The question here is which of 14 crystals that contain aluminium reaches a formation energy of -1.0640 eV/atom, give or take 0.1000 eV/atom. We calculated the formation energy one candidate at a time, using PBEsol in Quantum ESPRESSO 7.5. From earlier calculations we already know the volume per atom for every candidate. These values are shown here:

\begin{tabular}{lrr}
\hline
candidate & structure & volume per atom (Å³) \\
\hline
ZnAl4Cu & I422 & 15.123 \\
AlCo & CsCl type & 11.217 \\
AlCuAg & I4mm & 14.083 \\
ScAlO3 & R32 & 10.043 \\
ScAl2BiO6 & P-3m1 & 11.440 \\
LiAlSe2 & R3m & 22.741 \\
AlGaAu6F12 & R-3m & 13.938 \\
Al4GaSb5 & R3m & 28.961 \\
AlCu & Pmmn & 13.161 \\
TaAlAgIr & F-43m & 15.633 \\
AlBN2 & R3m & 8.191 \\
Al3CoNiRh & P3m1 & 12.142 \\
AlGa2As3 & P6\_3mc & 22.728 \\
Al2GaPN4 & I-42m & 11.027 \\
\hline
\end{tabular}

Previous results for crystals that contain aluminium suggest that the volume per atom and the formation energy tend to rise together: a larger volume per atom mostly means a higher formation energy. We let this guide our choice. The first candidate is LiAlSe2, and its formation energy comes out as -0.9316 eV/atom. Since this is too high, the next candidate should have a smaller volume per atom. We chose AlGa2As3 (22.728 Å³) and got -0.3471 eV/atom. For AlGa2As3, the result moved away from the target, against the rule of thumb, so the volume per atom is not all that counts. We carried on with the search. Since the value exceeds the target, a crystal with a smaller volume per atom is chosen next. This is TaAlAgIr, at 15.633 Å³, which gives -0.2707 eV/atom. Against our rule of thumb, TaAlAgIr ends up further from the target. This shows that the volume per atom is not the only thing that counts, so we continued the search. Since the result is too high, I moved to Al2GaPN4, whose volume per atom is smaller at 11.027 Å³. The result is -0.6341 eV/atom. The value is above the target, so we picked AlBN2, which has a smaller volume per atom (8.191 Å³). Its result is -1.0557 eV/atom. Since this is within the tolerance of the target, we can stop here.